### Screening of crystals that contain vanadium by Young's modulus

The aim is to identify which of 15 crystals that contain vanadium has a Young's modulus of 593 GPa within 20 GPa. Candidates are calculated one after another with PET-OMat-S in UPET.

For each candidate, the volume per atom obtained in earlier calculations is shown below.

```json
[
  {"candidate": "VCo8Si2Ge", "structure": "Pm", "volume per atom (Å³)": 11.008},
  {"candidate": "NbVN2", "structure": "P6_3/mmc", "volume per atom (Å³)": 9.870},
  {"candidate": "Hf3V5N8", "structure": "Pmm2", "volume per atom (Å³)": 9.786},
  {"candidate": "VGaO4", "structure": "Cmmm", "volume per atom (Å³)": 10.329},
  {"candidate": "V2FeRu", "structure": "P4/mmm", "volume per atom (Å³)": 12.814},
  {"candidate": "VGaC2", "structure": "P3m1", "volume per atom (Å³)": 12.221},
  {"candidate": "VMoSi4", "structure": "Cmmm", "volume per atom (Å³)": 13.271},
  {"candidate": "VWO4", "structure": "Pnc2", "volume per atom (Å³)": 11.425},
  {"candidate": "VSbC2", "structure": "P6_3mc", "volume per atom (Å³)": 14.319},
  {"candidate": "ZrVN2", "structure": "P4/mmm", "volume per atom (Å³)": 10.750},
  {"candidate": "HfVNi4", "structure": "Pmmn", "volume per atom (Å³)": 12.858},
  {"candidate": "VCr3C4", "structure": "Pmmm", "volume per atom (Å³)": 8.571},
  {"candidate": "V2CdC2", "structure": "P4mm", "volume per atom (Å³)": 15.085},
  {"candidate": "VCrN2", "structure": "P6_3/mmc", "volume per atom (Å³)": 8.398},
  {"candidate": "VBi2AsO8", "structure": "I-4", "volume per atom (Å³)": 13.117}
]
```

The choice of candidates is guided by earlier results for crystals that contain vanadium, in which a larger volume per atom mostly goes with a lower Young's modulus.

1. The first candidate is VWO4, for which a Young's modulus of 172 GPa is obtained.
2. This result is below the target, so a crystal with a smaller volume per atom is taken next: VCrN2, whose volume per atom is 8.398 Å³. It gives 580 GPa.

With this result inside the tolerance, the crystal is identified as the one sought, after two runs.